Our goal is to find, among 8 crystals that contain tellurium, a crystal with a band gap of 0.904 eV, to within 0.070 eV. The band gap is calculated with PBE0 in PySCF 2.15.1, one candidate at a time. These calculations use structures that were relaxed with a different method, PBEsol. For every candidate we already know the mean atomic mass, listed below.

| candidate | structure | mean atomic mass (u) |
|---|---|---|
| ZnCdTe2 | P-4m2 | 108.2 |
| Sn2Pb2Te3Se | C2/m | 139.2 |
| Zn4TeSe3 | Pmm2 | 78.3 |
| Hg4TeS3 | P-43m | 128.3 |
| Sr4Te3S | Pm-3m | 95.7 |
| Pb3Te2S | P-3m1 | 151.5 |
| ZnHg2Te3 | I-4m2 | 141.6 |
| Pb2TeSe | P3m1 | 155.2 |

Among crystals that contain tellurium, earlier results show that a higher mean atomic mass mostly comes with a smaller band gap. This guides which candidate we try next.

First up is ZnCdTe2, with a band gap of 2.384 eV.

The result exceeds the target. The next choice, ZnHg2Te3, has a higher mean atomic mass of 141.6 u and gives 0.936 eV.

That matches the target of 0.904 eV, and we can stop after two runs.